### A target density of states near the Fermi level among crystals with the Heusler structure

Among 8 crystals with the Heusler structure, we look for one with a density of states near the Fermi level of 0.366 states/eV per atom ± 0.010 states/eV per atom. Candidates are calculated one by one with LDA (VWN)+SOC in FLEUR. All calculations use structures relaxed earlier with PBEsol.

Each candidate's mean atomic mass, known in advance, is given below.

| candidate | mean atomic mass (u) |
|---|---|
| ZrInAu2 | 150.0 |
| MgScAg2 | 71.3 |
| ZrInCu2 | 83.3 |
| ZrInNi2 | 80.9 |
| TiNi2Sn | 71.0 |
| ScInAg2 | 93.9 |
| ScGaAg2 | 82.6 |
| ScAlAg2 | 71.9 |

Earlier results for crystals with the Heusler structure show that those with a higher mean atomic mass mostly have a lower density of states near the Fermi level. This guides the choice. For ZrInCu2, the first candidate, the density of states near the Fermi level is 0.334 states/eV per atom. Since the value is too low, the next candidate has a lower mean atomic mass: ZrInNi2, with 80.9 u. Result: 0.801 states/eV per atom. Since the value is too high, the next candidate has a higher mean atomic mass: ScGaAg2, with 82.6 u. Result: 0.369 states/eV per atom. The search is over: this is the crystal sought. Total: three runs.